## Biaxial strain in the (0001) plane and the strain normal to the plane of Si5Sn (P3m1)

This search determines the biaxial strain in the (0001) plane that brings the strain normal to the plane of Si5Sn (P3m1) to 0.195 % (tolerance 0.040 %). Each run is a PBE calculation in the unnamed plane-wave code. Runs are available only at -1, -0.5, +0.5 and +1 %.

We begin at +1 % and obtain -0.399 %.

Because a crystal that is stretched in a plane usually gets thinner across it, a value that is too low calls for a move toward -0.5 %. That run gives 0.206 %.

The value falls inside the tolerance, and the search ends here.

Linear interpolation between the runs places the exact value of 0.195 % at about -0.473 %.